The aim was to find the biaxial strain in the (110) plane for which the mean nearest-neighbour distance of BaF2 (fluorite) equals 2.69 Å to within 0.01 Å. To this end, PW91 calculations were run with GPAW 26.7.0. No runs can be carried out except at -3, -2, -1 and 0 %.

At 0 %, a value of 2.71 Å was obtained in the first run.

A value that is too high has been obtained up to this point. Since stretching a crystal usually moves its atoms apart, the setting -1 % is selected next, and the result is 2.69 Å. The target of 2.69 Å is thus met within the tolerance, and the search is ended after two runs.